## Control of the band gap of KBe2BO3F2 (R32) through the biaxial strain in the (0001) plane

The aim was a band gap of 6.550 eV for KBe2BO3F2 (R32), within 0.007 eV, by varying the biaxial strain in the (0001) plane. Calculations used r2SCAN in GPAW 26.7.0. All structures were first relaxed with PBE. Only -2.25, -1.5, -0.75 and 0 % are available as settings for the runs.

Starting at -0.75 %, we obtain 6.591 eV. Too high. The next run, at -2.25 %, shows which way to go: it gives 6.491 eV. A straight line through the last two runs points to about -1.37 %. The run at -1.5 %, the nearest setting, gives 6.548 eV. The target was 6.550 eV, and this result is within the tolerance. The search ended after three runs.